We search 8 crystals of space group Fm-3m for one with a density of states near the Fermi level of 0.437 states/eV per atom. A deviation of up to 0.005 states/eV per atom is accepted. Each candidate is calculated in turn with PBE+D3 in CP2K 2026.2.

The mean atomic mass of all candidates is already available. It is listed below.

<table>
<tr><th>candidate</th><th>mean atomic mass (u)</th></tr>
<tr><td>Li3Pb</td><td>57</td></tr>
<tr><td>Li3Mg</td><td>11</td></tr>
<tr><td>Li3Au</td><td>54</td></tr>
<tr><td>Li3Cd</td><td>33</td></tr>
<tr><td>Li3Zn</td><td>22</td></tr>
<tr><td>Li3Ga</td><td>23</td></tr>
<tr><td>Li3In</td><td>34</td></tr>
<tr><td>Li3Ag</td><td>32</td></tr>
</table>

Earlier results for crystals of space group Fm-3m help here. In them, mean atomic mass and density of states near the Fermi level mostly move in opposite directions. The choice of candidate follows from this. First, Li3In is calculated. Its density of states near the Fermi level is 0.389 states/eV per atom. Since the result is too low, the next candidate has a lower mean atomic mass. It is Li3Ga, whose mean atomic mass is 23 u. The calculation gives 0.382 states/eV per atom. The value for Li3Ga went away from the target. This contradicts the rule of thumb. The mean atomic mass is only part of the picture. The search goes on from here. Since the result is too low, the next candidate has a lower mean atomic mass. It is Li3Mg, whose mean atomic mass is 11 u. The calculation gives 0.504 states/eV per atom. A linear estimate from the last two results points to a mean atomic mass of about 18 u. The closest remaining candidate is Li3Zn, with 22 u. Its result is 0.435 states/eV per atom. This crystal meets the target within the tolerance. No further candidates are needed.